## Searching crystals of space group Cc for a given shear modulus

Here the search is over 11 crystals of space group Cc for a shear modulus of 32 GPa, allowing 1 GPa. The calculations are done one at a time with GFN1-xTB in tblite. The table below lists the mean nearest-neighbour distance of each candidate, as known from earlier calculations.

| candidate | mean nearest-neighbour distance (Å) |
|---|---|
| Al3As2P | 2.38 |
| Si2PbN4 | 1.80 |
| Al3AsP2 | 2.39 |
| In3AsP2 | 2.59 |
| Ga2InAsP2 | 2.44 |
| Cu3I2Br | 2.60 |
| AlGaInAs3 | 2.43 |
| Si2Ge3Sn | 2.47 |
| Al2GaAs3 | 2.43 |
| AlGaInP3 | 2.41 |
| Al2AsP | 2.38 |

In crystals of space group Cc, the mean nearest-neighbour distance and shear modulus have tended to move in opposite directions in earlier results: a larger mean nearest-neighbour distance mostly means a lower shear modulus. That guides the search. First up is AlGaInAs3, and its shear modulus is 22 GPa. Since the result is too low, I moved to a crystal with a smaller mean nearest-neighbour distance, namely Al3As2P (2.38 Å), which gives 32 GPa. So this is the one, and the search ends after two runs.